Task: among 8 films that contain indium, find one with a surface energy of 1.72 J/m² ± 0.03 J/m². Candidates are calculated one by one with PET-MAD-S 1.6 in UPET.

The table below lists the mean nearest-neighbour distance for each candidate, as obtained in earlier calculations.

```
candidate          crystal structure   film  mean nearest-neighbour distance (Å)
In2Bi(11-20)                   P-6m2  8.1 Å                                3.203
Sc2InN3(010)                    Immm  9.2 Å                                2.223
In2O3(10-11)                    R-3c  9.2 Å                                2.066
In2CuPS2(100)                  I-4m2  8.0 Å                                2.389
BaIn4(100)                    I4/mmm  4.9 Å                                3.105
InC(0001)                   P6_3/mmc  5.0 Å                                2.219
GaIn2Sb2As(11-20)               P3m1  6.7 Å                                2.630
In5SbAs2P2(100)                I-4m2  6.4 Å                                2.603
```

Among films that contain indium, earlier results indicate that a larger mean nearest-neighbour distance mostly goes with a lower surface energy. The choice of candidates was guided by this. BaIn4(100) is calculated first: 0.59 J/m². Since the result is too low, In2O3(10-11) follows, its mean nearest-neighbour distance being smaller at 2.066 Å. It gives 1.73 J/m². With this result the search ends, since this crystal is the one being looked for.